## The biaxial strain in the (001) plane at which V3MoSe8 (C2/m) reaches a set volume per atom

The target is a volume per atom of 18.25 Å³ for V3MoSe8 (C2/m), with a tolerance of 0.04 Å³. The setting varied is the biaxial strain in the (001) plane. Each run uses PBEsol in GPAW. Calculations are available only at -2.4, -1.6, -0.8 and 0 %.

The starting point is 0 %. There the value is 18.50 Å³. A result that is too high calls for a change of setting. The change is chosen because stretching a crystal usually gives it more volume. -1.6 % is taken next. It yields 18.02 Å³.

A linear estimate from the last two runs puts the target near -0.83 %. The closest setting that can be used is -0.8 %. The run there gives 18.26 Å³. The target of 18.25 Å³ is reached within the tolerance. The search ends after three runs.